Which of 11 crystals that contain antimony has a minimum direct gap of 2.121 eV, within 0.080 eV? The candidates were calculated one at a time with LAK in VASP 6.6.1 to answer this. The crystal structures used here had been relaxed beforehand with PBEsol. The following table gives the known mean atomic mass of each candidate.

| candidate | mean atomic mass (u) |
|---|---|
| LaIn2SbO6 (P-3m1) | 58.6 |
| Sr4Sb2O (I4/mmm) | 87.1 |
| AlBSbP (P3m1) | 47.6 |
| CsSbO2 (C2/c) | 71.7 |
| LiSbS2 (R-3m) | 48.2 |
| Sb2O3 (Pccn) | 58.3 |
| TaVSb2O10 (Amm2) | 45.4 |
| CaCd2Sb2 (P-3m1) | 101.7 |
| CaMg2Sb2 (P-3m1) | 66.4 |
| Al3In2SbAs4 (R3m) | 73.2 |
| In3Sb2As (I-4m2) | 110.5 |

Among crystals that contain antimony, a higher mean atomic mass has mostly gone along with a smaller minimum direct gap in earlier results, which served as a guide in this search.

1. The first candidate is Al3In2SbAs4, whose minimum direct gap comes out as 1.193 eV.
2. Being too low, the result leads to AlBSbP, a candidate with a lower mean atomic mass of 47.6 u. Its calculation gives 1.740 eV.
3. As the result falls short of the target, TaVSb2O10, with a lower mean atomic mass of 45.4 u, is calculated next and gives 2.097 eV.

This crystal meets the target within the tolerance and ends the search.